A search among crystals that contain hafnium for a given density: progress report

Among 9 crystals that contain hafnium, we want one with a density of 8.43 g/cm³, accepting a deviation of up to 0.10 g/cm³. The candidates are run one by one with r2SCAN in the unnamed plane-wave code. Below is the mean atomic mass of each candidate, which is available before any of the new calculations.

| candidate | structure | mean atomic mass (u) |
|---|---|---|
| Ba3Hf2TaO9 | P4/mmm | 72.93 |
| CaHf2PbO6 | Imm2 | 70.03 |
| Mg2HfNbO6 | P4/mmm | 41.60 |
| HfTiPb2O6 | Amm2 | 73.68 |
| ZrHfO4 | R-3m | 55.62 |
| HfTaNb2C4 | I-4m2 | 74.16 |
| Hf2CoCu | P4/mmm | 119.86 |
| HfTaNbC3 | I4mm | 81.40 |
| Zr3HfCN3 | Pm-3m | 63.27 |

A useful guide comes from earlier results for crystals that contain hafnium: where the mean atomic mass is higher, the density is mostly higher as well.

1. The search begins with HfTiPb2O6, with a density of 9.04 g/cm³.
2. That is too high, so the next candidate should have a lower mean atomic mass. We chose CaHf2PbO6, whose mean atomic mass is 70.03 u, and it gives 8.68 g/cm³.
3. The target lies lower, so we went to a crystal with a lower mean atomic mass: Zr3HfCN3, at 63.27 u, which gives 8.63 g/cm³.
4. Since the value is too high, we picked ZrHfO4, which has a lower mean atomic mass of 55.62 u. The result is 8.48 g/cm³.

This is within the tolerance, so this crystal is the one sought.